Among 10 crystals that contain hafnium, one with a band gap of 3.52 eV, within 0.10 eV, is sought. The band gap is calculated for one candidate at a time at the optB88-vdW level with CP2K.

The table below lists the previously known mean atomic mass of each candidate.

```
candidate   structure  mean atomic mass (u)
HfTi2GeO8          P3                    40
Hf5GeN8            Pm                    77
ZrHfO4          P-4m2                    56
Hf3Ti2MoN6       C2/m                    68
Hf2TiSe3S3       P3m1                    82
HfTiBr2N2      P2_1/m                    69
Hf2CN            Pmmn                    96
HfSnO3            R-3                    69
Hf6AlSiC4       P-6m2                    98
Hf2SnC       P6_3/mmc                   122
```

For crystals that contain hafnium, it is known from earlier results that the band gap is mostly smaller where the mean atomic mass is higher. This relation is applied when candidates are chosen.

Calculation of the first candidate, Hf3Ti2MoN6, gives 0.00 eV. As the result is too low, HfTi2GeO8 is calculated next, its mean atomic mass of 40 u being lower. It yields 3.46 eV. The target of 3.52 eV is thus met by this crystal, and no further candidates were examined.